Of 13 films that contain aluminium, which reaches an electron affinity of 4.412 eV (tolerance 0.050 eV)? Each candidate is calculated in turn with PBEsol in VASP. The crystal structures were relaxed beforehand with PBE. Known band gap per candidate, taken from previous calculations:

| candidate | crystal structure | film | band gap (eV) |
|---|---|---|---|
| InAlSb2(11-20) | P3m1 | 6.8 Å | 0.51 |
| InAlN2(11-20) | P3m1 | 10.0 Å | 0.95 |
| AlAgO2(11-20) | R-3m | 8.7 Å | 1.36 |
| Al4C3(11-20) | R-3m | 8.4 Å | 0.95 |
| AlGaInAs3(010) | Imm2 | 10.4 Å | 0.74 |
| AlAs(110) | zinc blende | 22.3 Å | 0.92 |
| KAlMo2O8(10-10) | P-3m1 | 9.7 Å | 0.59 |
| AlN(10-10) | wurtzite | 10.8 Å | 2.60 |
| Al2In3P5(11-20) | R3m | 4.1 Å | 1.97 |
| Al2GaIn2P5(11-20) | R3m | 6.0 Å | 0.62 |
| AlGaSbAs(11-20) | P3m1 | 4.2 Å | 1.60 |
| CaAl2SiPb(11-20) | P3m1 | 4.3 Å | 0.74 |
| Al2Ga2SbAs3(11-20) | R3m | 10.4 Å | 0.60 |

Earlier results for films that contain aluminium show that a larger band gap mostly goes with a smaller electron affinity. This guides the choice of the next candidate.

1. First run on Al2In3P5(11-20): 3.729 eV.
2. Since the value is below the target, AlAgO2(11-20) follows, with its smaller band gap of 1.36 eV. It gives 3.978 eV.
3. A smaller band gap should raise the result. Candidate InAlN2(11-20) (0.95 eV) gives 4.383 eV.

That matches the target within tolerance. The search ends with this crystal.